Using UPET with PET-OMat-S, we calculate the shear modulus of 10 crystals that contain aluminium, one at a time, looking for a value of 127 GPa within 2 GPa.

The following table gives the mean nearest-neighbour distance for each candidate, as found in earlier calculations.

| candidate | structure | mean nearest-neighbour distance (Å) |
|---|---|---|
| TiNbAl2 | I4/mmm | 2.8301 |
| TiNbAl2Ni4 | R-3m | 2.5405 |
| Mn6AlNiC2 | P4/mmm | 2.0563 |
| Al2In2SbAs2P | Cmmm | 2.7242 |
| LuAl3 | Cu3Au type | 2.9743 |
| Al2Ga3BN6 | P3m1 | 1.7961 |
| AlGa3In2N6 | Pm | 1.9780 |
| MnAl4HgSe8 | F-43m | 2.5749 |
| Al2In2As3P | Pmm2 | 2.4986 |
| ScAl | CsCl type | 2.9278 |

Previous work on crystals that contain aluminium shows that a larger mean nearest-neighbour distance mostly comes with a lower shear modulus, which gives us a sensible order in which to try the candidates.

We start with TiNbAl2Ni4. Its shear modulus is calculated to be 53 GPa.

Too low. A smaller mean nearest-neighbour distance should help, so Al2Ga3BN6 is next, with a mean nearest-neighbour distance of 1.7961 Å. It gives 128 GPa.

This crystal meets the requirement, so no further candidates need to be checked.